It is to be found which of 12 crystals that contain fluorine reaches a volume per atom of 19.325 Å³ to within 0.500 Å³. For this, PBEsol calculations in the unnamed code are run on one candidate at a time.

The table below lists the known mean atomic mass of each candidate.

| candidate | mean atomic mass (u) |
|---|---|
| Mo2F5 (C2/c) | 41 |
| LuScF6 (P2/m) | 42 |
| NaLiCr2F8 (Immm) | 24 |
| CaZrF6 (Fm-3m) | 31 |
| ZrTaF6 (Fm-3m) | 48 |
| Ba2CdSe2F2 (P-4m2) | 83 |
| Cs2PtCl3F3 (Fmm2) | 69 |
| Ca2CdSe2F2 (P-4m2) | 56 |
| NiF2 (rutile) | 32 |
| BaSrMn2F12 (R-3m) | 35 |
| SrCuTeF (P4/nmm) | 74 |
| KBiF4 (Cmmm) | 54 |

Among crystals that contain fluorine, a higher mean atomic mass has mostly been found together with a larger volume per atom in earlier results. The choice of the next candidate is guided by this.

A first calculation was made for Mo2F5, giving 15.569 Å³.

Since the result was too low, Ca2CdSe2F2 was chosen next for its higher mean atomic mass of 56 u. A value of 19.470 Å³ was obtained.

This is the crystal that was looked for, and no further candidates are examined. In total, two runs were required.